Looking through crystals of space group P2/m for a suitable Debye temperature

This part looks for a crystal among 9 crystals of space group P2/m whose Debye temperature is 615.08 K, with a tolerance of 7.00 K. Candidates are calculated one after the other with PET-OMat-S, using UPET.

Each candidate's mean atomic mass is known in advance and appears in the table below.

| candidate | mean atomic mass (u) |
|---|---|
| CrCoSb4 | 100 |
| Au3PdSn4 | 147 |
| MnNi2Pt3 | 126 |
| TiVW2 | 117 |
| NbWMo2 | 117 |
| Hf3Ti5N8 | 55 |
| NiPdIrRuSi8 | 57 |
| LaAlInAu3 | 145 |
| Ge3SeS2 | 60 |

For crystals of space group P2/m, previous calculations suggest that a higher mean atomic mass usually goes together with a smaller value of the Debye temperature. The search made use of this trend.

The first candidate is Ge3SeS2, and its Debye temperature comes out as 319.72 K. The value is too low. The next choice is therefore Hf3Ti5N8, which has a lower mean atomic mass of 55 u, and its result is 616.57 K. This result is close enough to the target of 615.08 K, so the search ends with this crystal after two runs.